Which of these 10 crystals of space group Pmm2 has a Fermi velocity of 3.3 ×10⁵ m/s, within 0.1 ×10⁵ m/s? We'll check them one by one, using PBEsol in VASP. Structures first, then these numbers. The structures were relaxed with LDA. First, the mean atomic mass. We already have it for all of them:

| candidate | mean atomic mass (u) |
|---|---|
| Ru2SbS | 89 |
| Ru2SN | 62 |
| RbTiSeS | 61 |
| Ru2AsO | 73 |
| KTiSeS | 49 |
| Ru2AsTe | 101 |
| Ru2AsSe | 89 |
| Ru2PS | 66 |
| CsTiSeS | 73 |
| Ru2AsS | 77 |

Here is a useful trend. Among crystals of space group Pmm2, when the mean atomic mass is higher, the Fermi velocity is mostly higher too. Earlier results show this. We follow it.

For CsTiSeS, the Fermi velocity is 1.4 ×10⁵ m/s. That's our starting point. That's below the target. We go for a higher mean atomic mass: Ru2AsTe, with 101 u. Result: 3.7 ×10⁵ m/s. Above target. Next is Ru2AsSe, whose mean atomic mass is lower, at 89 u. We get 3.3 ×10⁵ m/s. This crystal fits. The search ends here.